Selecting a crystal by maximum zone-centre phonon frequency without LO shift from crystals of two elements

Among 11 crystals of two elements, we look for one whose maximum zone-centre phonon frequency without LO shift equals 496.94 cm⁻¹, within 7.00 cm⁻¹, calculating one candidate after another with Tersoff in LAMMPS.

Below, each candidate appears with its known mean atomic mass.

```
candidate           mean atomic mass (u)
SiGe5 (Imm2)                       65.21
SiGe3 (P2_1/m)                     61.49
GaAs (Pa-3)                        72.32
Si3C (P-4m2)                       24.07
SiGe3 (P6_3mc)                     61.49
SiGe3 (P3m1)                       61.49
GaAs (zinc blende)                 72.32
Si3Ge7 (R3m)                       59.27
Si5Ge3 (Cmm2)                      44.79
Si3Ge2 (C2/m)                      45.90
SiGe11 (Cm)                        68.92
```

The choice follows a trend in earlier results for crystals of two elements: where the mean atomic mass is higher, the maximum zone-centre phonon frequency without LO shift is mostly lower.

First, we calculate Si5Ge3 and obtain 514.97 cm⁻¹. Too high, so we turn to Si3Ge2, whose mean atomic mass of 45.90 u is higher. It gives 525.23 cm⁻¹. Contrary to the rule of thumb, Si3Ge2 lands further from the target, which shows that the mean atomic mass is not the only factor. We continue. To bring the result down toward the target, we choose a higher mean atomic mass: Si3Ge7 with 59.27 u, giving 499.48 cm⁻¹. The search therefore ends with this crystal as the one sought.